Target: a density of states near the Fermi level of 0.76 states/eV per atom, within 0.02 states/eV per atom. The candidates are 12 films that contain titanium. We run PBEsol calculations in VASP, one crystal after another.

For each candidate, the mean nearest-neighbour distance is known from earlier calculations. The table lists these values.

```
candidate	crystal structure	film	mean nearest-neighbour distance (Å)
TiN(001)	rock salt	18.9 Å	2.07
TiSiGe(010)	Fdd2	4.3 Å	2.48
Ti3CN2(001)	I4/mmm	12.7 Å	2.08
TiTaSi2(100)	Immm	3.5 Å	2.54
TiAlN2(11-20)	P3m1	7.9 Å	1.87
CeTiS2(11-20)	R-3m	3.7 Å	2.44
Ti2Si3Ge(110)	C222_1	17.9 Å	2.52
ZrHf3Ti2N6(100)	C2/m	9.4 Å	2.12
HfTiCN(110)	P4/mmm	4.4 Å	2.12
TiSi(010)	Pnma	7.2 Å	2.44
TiTa2Ru3(101)	P4/mmm	8.7 Å	2.58
TiNbC2(10-10)	R-3m	4.5 Å	2.03
```

In earlier results for films that contain titanium, candidates whose mean nearest-neighbour distance is larger mostly have a density of states near the Fermi level that is higher. We rely on this when choosing.

The search begins with TiTaSi2(100), which gives 0.88 states/eV per atom. Too high. We move to a smaller mean nearest-neighbour distance and try TiSiGe(010) (2.48 Å). The result is 0.76 states/eV per atom. The result is close enough to the target. So this crystal is the one we wanted.